The question addressed was at what pressure the lattice parameter b of In2PTe (Imma) would be 6.9212 Å, with a tolerance of 0.0100 Å. It was answered by a series of PBE+D3(BJ) calculations in VASP. Runs were possible only at the following settings: 0, 2, 4, 6 and 8 GPa.

The search began at 2 GPa, where the result was 7.0558 Å.

The current value was too high, and because pressure usually shortens the lattice parameters, the search turned to the side this implied. At 4 GPa the result was 7.0036 Å.

A linear estimate from the last two runs placed the target near 7.2 GPa. The run was made at the closest available setting, 8 GPa, and gave 6.9164 Å.

This value satisfied the tolerance set for the target, and the search finished after three runs in total.

All runs from the preceding account are collected in the table below, in chronological order.

| pressure (GPa) | b (Å) |
|---|---|
| 2 | 7.0558 |
| 4 | 7.0036 |
| 8 | 6.9164 |